### Search over share of O replaced by P for a chosen lattice parameter c of BeO (wurtzite)

Which share of O replaced by P gives BeO (wurtzite) a lattice parameter c of 4.380 Å, within 0.006 Å? Each run is an r2SCAN-L calculation in VASP. The available settings are 0, 2.78, 4.17 and 6.25 %, and no runs can be made at other values.

Starting at 6.25 %, the result is 4.503 Å. With the first run at one end of the range and its value too high, there is only one direction left to search. 2.78 % comes next and yields 4.438 Å.

Still short of the target. Going further, to 0 %, gives 4.383 Å. That is near enough to 4.380 Å, so the search ends after three runs.